The search covers 14 crystals that contain gold and looks for a mean nearest-neighbour distance of 2.35 Å ± 0.02 Å. Each candidate gets its own PET-OMat-S calculation in UPET. Already known for each candidate is the mean atomic mass, listed here:

| candidate | structure | mean atomic mass (u) |
|---|---|---|
| FeAuSi2 | Pmn2_1 | 77.25 |
| NiCuAuSn | F-43m | 109.48 |
| CdAu | CsCl type | 154.69 |
| AlInAuAs3 | Cm | 93.92 |
| CuAu2 | I4/mmm | 152.50 |
| Au4SiPbAs2P2 | Amm2 | 123.50 |
| AlGaAu2S4 | I-4 | 77.36 |
| InAgAuPd | P3m1 | 131.52 |
| PrAl2Au2 | P4/nmm | 117.76 |
| InAgAu2Sn | P3m1 | 147.07 |
| In4CuAuSn4 | C2 | 119.46 |
| SrAu5 | P6/mmm | 178.75 |
| Ni2AuPd | I-4m2 | 105.19 |
| Au2GePbSe4 | I-4 | 123.71 |

In crystals that contain gold, a higher mean atomic mass usually comes with a larger mean nearest-neighbour distance, according to earlier results. The search relies on this.

The candidate PrAl2Au2 goes first and gives 2.73 Å. Since the value is too high, we choose AlGaAu2S4, whose mean atomic mass is lower at 77.36 u. Its result is 2.35 Å. This crystal is the one the search looks for, and the search ends after two runs.